Screening crystals of space group P2_1/c for a given formation energy

This entry searches 15 crystals of space group P2_1/c for one with a formation energy of -1.54 eV/atom, within 0.09 eV/atom. Candidates are calculated one by one with r2SCAN in GPAW.

Known mean atomic mass for each candidate:

| candidate | mean atomic mass (u) |
|---|---|
| Rb2SnI6 | 116.8 |
| GeS2O6 | 25.9 |
| TiGeO4 | 30.7 |
| RbBS3 | 38.5 |
| Pt5S4 | 122.6 |
| Pt5Te4 | 165.1 |
| CaMgTe4 | 95.8 |
| SrSnS2 | 67.6 |
| ZrHfO4 | 55.6 |
| BaSnS2 | 80.0 |
| PdPtAs4 | 100.2 |
| ZnCuS4 | 42.9 |
| Pt5Se4 | 143.5 |
| InAgBr4 | 90.4 |
| RuSb4 | 117.6 |

The choice follows a trend seen in earlier results for crystals of space group P2_1/c. There, a higher mean atomic mass mostly means a higher formation energy.

The search starts with Pt5Se4. The result is -0.38 eV/atom. That is too high. So the next candidate has a lower mean atomic mass: InAgBr4, with 90.4 u. It gives -0.92 eV/atom. By a straight line through the two latest results, the target lies near a mean atomic mass of 29.4 u. TiGeO4 is closest among the rest, at 30.7 u, and gives -2.52 eV/atom. A straight line through the last two points meets the target near a mean atomic mass of 67.3 u. Among those left, SrSnS2 is nearest with 67.6 u. Its result is -1.50 eV/atom. This crystal meets the target. Done.